### Matching a desired density within crystals that contain silicon

Which of 15 crystals that contain silicon has a density of 7.507 g/cm³, within 0.200 g/cm³? Candidates are calculated one at a time with rev-vdW-DF2 in VASP.

Below, each candidate is listed with its known mean atomic mass.

```
candidate	structure	mean atomic mass (u)
Hf3Si3Ge2C4	P3m1	67.8
Ti2SiGe	Pmmm	49.1
Si3SnC6	R3m	27.5
SiSn3C2	P3m1	68.0
SiGe	Pmm2	50.4
CaSiN2	P-6m2	24.0
Nb3Ni3Si2GeSn	Pm	70.2
SiC11	P-6m2	13.4
Cd2Si2Te3S3	C2/m	76.0
MnSiCl6	R3	37.0
CdSiNCl	P3m1	47.5
SiS2	P4_2/nmc	30.7
BaSiN2	P-6m2	48.4
MgAlSi	P4/nmm	26.5
SiPb4C3	P3m1	111.6
```

Earlier results for crystals that contain silicon show that those with a higher mean atomic mass mostly have a higher density. This guides the choice among the candidates. The first calculation, for Hf3Si3Ge2C4, gives 7.199 g/cm³. Since the value is too low, Nb3Ni3Si2GeSn is taken next for its higher mean atomic mass of 70.2 u. The result is 7.405 g/cm³. This crystal meets the target within the tolerance. The search is complete.